### Finding the pressure that gives TaSbO5 (I4mm) the mean nearest-neighbour distance we want

At what pressure does the mean nearest-neighbour distance of TaSbO5 (I4mm) reach 1.8806 Å, to within 0.0010 Å? In this example we answer that question with PBE calculations in GPAW 26.7.0. Only the following settings are available for the runs: 0, 1.5, 3, 4.5 and 6 GPa.

The first run, at 0 GPa, gives 1.9082 Å.

At the moment the value is too high. It helps to recall that pressure usually brings the atoms closer together. Following this, we choose 1.5 GPa, and the result is 1.9008 Å.

The last two runs define a straight line, which crosses the target near 5.6 GPa. The closest setting on offer is 6 GPa. It gives 1.8806 Å.

That falls within the tolerance, and the search is complete.